**Finding a crystal of the right density among crystals of 5 elements**

The question is which of 16 crystals of 5 elements has a density of 4.72 g/cm³ to within 0.10 g/cm³. The density is obtained candidate by candidate from HISS calculations in the unnamed code.

For each candidate, the mean atomic mass is known in advance, as the following table shows.

| candidate | mean atomic mass (u) |
|---|---|
| Cu2HgSiSe2S2 (Fmm2) | 72 |
| CdCu2PbTeS3 (Cm) | 84 |
| CdAg2PbTeS3 (Cm) | 95 |
| Al2GaCd3Bi3Te3 (Cm) | 123 |
| CdAg2SnTe3S (Cc) | 108 |
| MgAg2SnTe3S (Cc) | 97 |
| ZnCuAgSnS4 (I-4) | 60 |
| Ga2CuAgTe2S2 (C2) | 79 |
| Zn3In3AsP2Te3 (Cm) | 88 |
| Hf6Ta2Si2GeC (C2) | 131 |
| MgCuAgSiSe4 (I-4) | 67 |
| GaInAg2TeSe3 (P1) | 96 |
| Al2GaInB2Sb6 (C2) | 83 |
| ZrHfTiAlN (Pmma) | 72 |
| CdCuAgGeTe4 (I-4) | 108 |
| Ag2HgSnTe3S (Cc) | 119 |

Earlier results for crystals of 5 elements show that those with a higher mean atomic mass mostly have a higher density, and we use this to guide the choice of the next candidate. The first candidate is Al2GaInB2Sb6, whose density comes out at 5.35 g/cm³. That is too high, so the next candidate should have a lower mean atomic mass: Ga2CuAgTe2S2, with 79 u, which gives 5.41 g/cm³. The result for Ga2CuAgTe2S2 does not follow the expected trend and lies further from the target. So the mean atomic mass is not all that counts, and the search goes on. Since the result is above the target, we turn to a crystal with a lower mean atomic mass, namely Cu2HgSiSe2S2 (72 u). It gives 5.75 g/cm³. Contrary to the rule of thumb, Cu2HgSiSe2S2 takes us further from the target. The mean atomic mass evidently does not decide everything, and we go on from here. Since the result is above the target, we turn to a crystal with a lower mean atomic mass, namely ZnCuAgSnS4 (60 u). It gives 4.69 g/cm³. This is the crystal we were looking for, so the search ends here after four runs.